Looking through films with (11-20) faces for a given ionisation energy

This section describes a search among 12 films with (11-20) faces for an ionisation energy of 4.628 eV, allowing 0.050 eV. Candidates are calculated one at a time with PBE in GPAW 26.7.0.

We begin from the band gap of the candidates, taken from earlier calculations and given in the table that follows.

| candidate | crystal structure | film | band gap (eV) |
|---|---|---|---|
| BeSnAs2(11-20) | R3m | 4.0 Å | 0.82 |
| CdTe(11-20) | wurtzite | 4.7 Å | 2.20 |
| SiC(11-20) | P-6m2 | 7.7 Å | 0.90 |
| GaAlAs2(11-20) | P3m1 | 8.1 Å | 1.58 |
| Zn2SeS(11-20) | R3m | 5.9 Å | 2.14 |
| Al3As2P(11-20) | P3m1 | 9.9 Å | 0.87 |
| Sr4BrN2F(11-20) | – | 8 Å, Br at the surface | 0.75 |
| MgTe(11-20) | wurtzite | 4.6 Å | 2.96 |
| CdPbSeS(11-20) | R3m | 6.2 Å | 2.03 |
| SnPbSe2(11-20) | R-3m | 8.7 Å | 0.88 |
| Al2CS(11-20) | R3m | 13.8 Å | 0.86 |
| Al2InAs3(11-20) | P3m1 | 4.2 Å | 1.83 |

The search is guided by a trend seen in earlier results for films with (11-20) faces, namely that those with a larger band gap mostly also have a higher ionisation energy.

1. We begin with CdPbSeS(11-20), whose ionisation energy comes out at 5.213 eV.
2. This is too high, so the next candidate should have a smaller band gap. We take GaAlAs2(11-20), with a band gap of 1.58 eV, and obtain 5.349 eV.
3. Contrary to the rule of thumb, GaAlAs2(11-20) takes us further from the target. The band gap evidently does not decide the matter alone, and we continue. To bring the value down, the next candidate is SiC(11-20), with a smaller band gap, namely 0.90 eV. Its result is 5.240 eV.
4. Since the value is too high, we choose Sr4BrN2F(11-20), which has a smaller band gap of 0.75 eV. The calculation yields 2.766 eV.
5. The linear estimate from the last two results is a band gap of about 0.86 eV. Among the remaining crystals, Al2CS(11-20), with 0.86 eV, is nearest, and its value is 4.650 eV.

This value lies within the tolerance of the target, so this crystal is the one we were looking for.